At which pressure does ZrHfSi2O8 (I-4m2) have a volume per atom of 10.15 Å³, to within 0.04 Å³? We address this with PBEsol calculations in ABINIT 10.8.3. Runs were possible only at the settings 0, 5, 10, 15 and 20 GPa.

A first calculation at 5 GPa returns 10.54 Å³. The value obtained so far is too high. Since pressure lowers the volume per atom, the search moves to 15 GPa. This run gives 10.16 Å³. This is close enough to the target value of 10.15 Å³. The search therefore ends.